### Search over biaxial strain in the (010) plane for a target in-plane stress in Ga2B3N5 (Cm)

For Ga2B3N5 (Cm), we searched for the biaxial strain in the (010) plane at which the in-plane stress equals −7.958 GPa to within 1.000 GPa, using PBEsol as implemented in VASP. Runs could be performed only at -1.5, -0.75, +0.75 and +1.5 %.

At +1.5 %, the first calculation yields 10.030 GPa. Our value is too high. We know that more stretching needs more tensile stress, so the next setting to try is +0.75 %, and it yields 5.160 GPa. A straight line through the last two runs reaches the target at about −1.27 %. The nearest available setting is −1.5 %, which gives −11.205 GPa. Fitting a straight line to the last two points gives an estimate of about −1.05 %. The next run is at the nearest available setting, −0.75 %, and gives −5.468 GPa. No available setting meets the tolerance. The results for −1.5 % and −0.75 %, which are neighbours, bracket the target of −7.958 GPa, and of the two, −0.75 % comes closest with −5.468 GPa. Linear interpolation puts the target at about −1.08 %.